At which biaxial strain in the (001) plane does the density of Mn3GaN (Pm-3m) reach 7.731 g/cm³, within 0.010 g/cm³? We answer this with PET-OMat-S calculations in UPET 0.3.1. Only the settings -0.8, 0, +0.8 and +1.6 % are available for runs.

Start with +0.8 %: the result is 7.571 g/cm³.

Because stretching a crystal usually lowers its density, a value that is too low points to −0.8 %. That run gives 7.730 g/cm³.

This meets the target within the tolerance, and the search ends.